## A survey of crystals of space group I-4m2 that contain oxygen in search of a wanted effective hole mass

The task is to pick, from 12 crystals of space group I-4m2 that contain oxygen, a crystal with an effective hole mass of 0.8 mₑ within 0.1 mₑ. We calculate the effective hole mass with PBEsol in VASP 6.6.1, one candidate at a time.

Earlier calculations provide the band gap of each candidate, and we list these values here.

```
candidate	band gap (eV)
HfSi2SnO8	2.87
Sc2AsPO8	4.12
ScTaSi2O8	3.66
LuYP2O8	5.98
LuNbSiGeO8	2.99
NbInSi2O8	2.97
ZrSi2SnO8	2.81
TiSi2SnO8	2.79
ThHfSi2O8	4.69
ScNbSi2O8	2.97
ScTaO4	2.68
Li2YInO4	2.60
```

Earlier results for crystals of space group I-4m2 that contain oxygen show that those with a larger band gap mostly have a larger effective hole mass. This guides the choice of the next candidate. For TiSi2SnO8, the first candidate, the result is 1.9 mₑ. The value lies above the target, so the next candidate should have a smaller band gap. We choose Li2YInO4 (2.60 eV) and obtain 0.8 mₑ. Li2YInO4 meets the target with 0.8 mₑ, after two runs in total.